### Finding the biaxial strain in the (001) plane for a set density of states near the Fermi level in Ti3Al2Ni3 (Pm)

This entry finds the biaxial strain in the (001) plane at which the density of states near the Fermi level of Ti3Al2Ni3 (Pm) reaches 0.908 states/eV per atom, within 0.004 states/eV per atom. Calculations with LDA in SIESTA supply each value. The calculations use crystal structures relaxed beforehand with another method, PBEsol. Runs are possible at -1, 0, +1 and +2 % only.

The first run, at 0 %, gives 0.879 states/eV per atom. Too low so far. Since one run cannot show the direction, the search tries -1 % next, which gives 0.863 states/eV per atom. By a linear estimate from the last two runs, the target lies at about +1.8 %. At the nearest setting, +2 %, the result is 0.944 states/eV per atom. A straight line through the last two runs reaches the target at about +0.7 %. The nearest available setting is +1 %, and it gives 0.908 states/eV per atom. This lies within the tolerance, so the search stops here.

For reference, the table lists each run in the order in which it was performed.

```
strain (%)  DOS within 0.2 eV of the Fermi level (states/eV per atom)
0                                                               0.879
-1                                                              0.863
2                                                               0.944
1                                                               0.908
```